Which of 15 crystals that contain niobium has a density of states near the Fermi level of 0.86 states/eV per atom, within 0.02 states/eV per atom? The density of states near the Fermi level is computed one candidate at a time with PBEsol in VASP 6.6.1. Previous calculations provide the mean nearest-neighbour distance for each candidate, listed below.

| candidate | mean nearest-neighbour distance (Å) |
|---|---|
| NbCo4Ir2W (Amm2) | 2.54 |
| SrHfNbPbO6 (F-43m) | 2.18 |
| TiNbPb2O6 (R3m) | 2.12 |
| ZrNbC2 (R-3m) | 2.26 |
| TiNbN2 (P4/nmm) | 2.10 |
| NbCrB7C (Pm) | 1.82 |
| Ca2NbSnO6 (Pmm2) | 2.07 |
| SrNb2PbO6 (P4/mmm) | 2.17 |
| Nb2RuC (P6_3/mmc) | 2.31 |
| Nb2VN3 (Immm) | 2.12 |
| HfNbN2 (C2/m) | 2.23 |
| Ti9Nb (P-6m2) | 2.83 |
| ZrNbWC3 (P3m1) | 2.22 |
| Ti2NbSiC4 (P3m1) | 1.98 |
| NbCo2Rh (P4/mmm) | 2.60 |

Going by past results for crystals that contain niobium, those with a larger mean nearest-neighbour distance mostly show a higher density of states near the Fermi level, and the candidate is chosen accordingly.

1. Nb2RuC goes first and gives a density of states near the Fermi level of 0.62 states/eV per atom.
2. Too low. A larger mean nearest-neighbour distance should help, so the next candidate is NbCo2Rh, with a mean nearest-neighbour distance of 2.60 Å. It gives 0.86 states/eV per atom.

This crystal fits, so the search stops.